# The formation energy across crystals that contain strontium and the crystal closest to a target

We are looking among 14 crystals that contain strontium for one with a formation energy of -0.43 eV/atom, give or take 0.10 eV/atom. Each candidate is calculated separately with PBEsol in the unnamed code. Earlier calculations give the mean nearest-neighbour distance of each candidate. The table below lists them.

| candidate | structure | mean nearest-neighbour distance (Å) |
|---|---|---|
| SrIn2 | P6_3/mmc | 3.087 |
| SrZrO3 | I4/mcm | 2.184 |
| Ba2SrTi3O9 | P4/mmm | 2.125 |
| SrSn2PbO6 | P4/mmm | 2.198 |
| Sr2VReO6 | Fm-3m | 2.086 |
| Sr2CaTi3O9 | P4/mmm | 2.091 |
| Sr2NF | Fd-3m | 2.598 |
| BaSrNb6O12 | R3m | 2.113 |
| Sr2As | I4/mmm | 3.155 |
| SrTiAl2O6 | I-42m | 1.955 |
| SrCaGe2O6 | Pmma | 2.032 |
| SrZnSi | P6_3/mmc | 2.734 |
| SrMg2O3 | Immm | 2.123 |
| Sr2NiCuP2 | P-6m2 | 2.566 |

Among crystals that contain strontium, a larger mean nearest-neighbour distance has mostly gone with a higher formation energy in earlier results. That guides which candidate we try. The first calculation, for BaSrNb6O12, gives a formation energy of -2.30 eV/atom. Too low. We move to a larger mean nearest-neighbour distance and take SrZnSi, with 2.734 Å, which gives -0.45 eV/atom. That matches the target -0.43 eV/atom within the tolerance, so this is the crystal we wanted.